The question for this part of the work was which of 10 crystals of space group R3m that contain carbon reaches a bulk modulus of 43.7 GPa, within 5.0 GPa. We answered it with PET-OMAD-S calculations in UPET, one candidate after another.

Previous calculations provide the formation energy for all candidates, which are summarised in the table that follows.

```
candidate  formation energy (eV/atom)
Ge4SnPb4C                        0.56
Ta3VMoC5                        -0.49
Zr3VC2N2                        -1.27
Ti3VC2N2                        -1.33
HfTiC                           -0.68
Hf2Ti2CN3                       -1.71
HfVMoC2                         -0.50
Si4SnC5                          0.05
Hf3VC2N2                        -1.31
Hf3CN                           -1.25
```

For crystals of space group R3m that contain carbon, previous results indicate that the bulk modulus tends to be lower where the formation energy is higher, and the choice of the next candidate followed this trend. We began with Ta3VMoC5 and obtained a bulk modulus of 306.3 GPa. That was higher than wanted, so the search continued with Ge4SnPb4C, which has a higher formation energy at 0.56 eV/atom. Its result was 46.5 GPa. That matches the target of 43.7 GPa, and the search was complete.